Films with (100) faces that contain phosphorus: a search by ionisation energy

The task is to find, among 9 films with (100) faces that contain phosphorus, a crystal whose ionisation energy is 4.746 eV within 0.030 eV. I run LDA in CP2K for one candidate after another. I took crystal structures that had already been relaxed with r2SCAN.

For each candidate, the band gap is known from earlier work, and I collect the values in the following table.

| candidate | crystal structure | film | band gap (eV) |
|---|---|---|---|
| Ga5As2P3(100) | C2 | 17.5 Å | 1.00 |
| Al2InP3(100) | Imm2 | 5.9 Å | 0.54 |
| In5Sb3P2(100) | Imm2 | 6.6 Å | 0.37 |
| Ga5As3P2(100) | Imm2 | 5.9 Å | 0.31 |
| In3As2P(100) | Imm2 | 6.4 Å | 0.50 |
| AlInP2(100) | P-4m2 | 6.0 Å | 0.44 |
| In3SbAsP(100) | Imm2 | 8.7 Å | 0.54 |
| Ga2In3P5(100) | C2 | 13.5 Å | 1.07 |
| In5As4P(100) | I-4m2 | 6.4 Å | 0.44 |

Earlier results for films with (100) faces that contain phosphorus show that those with a larger band gap mostly have a lower ionisation energy. I use this to choose the next candidate.

My first calculation is for Ga5As3P2(100), which gives 5.284 eV.

This is too high, so I take a crystal with a larger band gap next: Ga5As2P3(100), whose band gap is 1.00 eV. It gives 4.838 eV.

The result is above the target. I therefore choose Ga2In3P5(100), with a larger band gap of 1.07 eV, and get 4.742 eV.

With this result I have found the crystal I was looking for.